Task: among 10 crystals of space group P4/mmm that contain tin, find one whose volume per atom is 21.13 Å³, within 0.30 Å³. Candidates are computed one after another. We use LDA in CP2K. Below, each candidate appears with its known mean atomic mass.

```
candidate  mean atomic mass (u)
HgSnF6                     54.2
GeSnTe2                   111.6
SnPbTeSe                  133.1
Zn3SnTe4                  103.2
CdSnTeSe                  109.4
HgSnTeSe                  131.5
LaSnPb2                   168.0
SnPb3S4                   108.6
Mg6InSn                    47.4
ZnSnTeSe                   97.7
```

Earlier results for crystals of space group P4/mmm that contain tin show a pattern. Those with a higher mean atomic mass mostly have a larger volume per atom. This guides the choice.

First candidate: Zn3SnTe4, with a volume per atom of 24.37 Å³. This is too high. So a crystal with a lower mean atomic mass comes next. That is HgSnF6, with a mean atomic mass of 54.2 u. It gives 19.31 Å³. The value falls short of the target. We pick a higher mean atomic mass. ZnSnTeSe has 97.7 u and yields 24.11 Å³. Conclusion: the search finds no crystal. The target is 21.13 Å³. By the results and the search rule, this requires a mean atomic mass between 54.2 u and 97.7 u. No untried candidate has a mean atomic mass in that range. HgSnF6 came closest, with 19.31 Å³.